We search among 10 crystals that contain silicon for one with a band gap of 3.0 eV. A difference of 0.2 eV is allowed. Each candidate is calculated in turn with PBEsol in Quantum ESPRESSO.

Below is the mean nearest-neighbour distance of each candidate, as found in earlier calculations.

```
candidate	structure	mean nearest-neighbour distance (Å)
KAlSiO4	P31c	1.830
SiSn	I-4m2	2.754
La4MnFeCo2Si4	I-42m	2.538
CaMgSi2O6	R-3	1.855
Ti10SiGe5	Amm2	2.556
Fe2SiGe	P2_1	2.303
Na2BeSiO4	Pc	1.807
Si3N2O3	Cmc2_1	1.744
Al3Si6N11	P4bm	1.756
ZrTi2NiSi4	Pmm2	2.484
```

Earlier results hold a useful hint for crystals that contain silicon. Those with a larger mean nearest-neighbour distance tend to have a smaller band gap. So the mean nearest-neighbour distance guides the search.

First we calculate Al3Si6N11. Its band gap is 1.2 eV.

This lies below the target. So we move to a smaller mean nearest-neighbour distance. Si3N2O3 has 1.744 Å and gives 3.1 eV.

So this is the crystal we were looking for.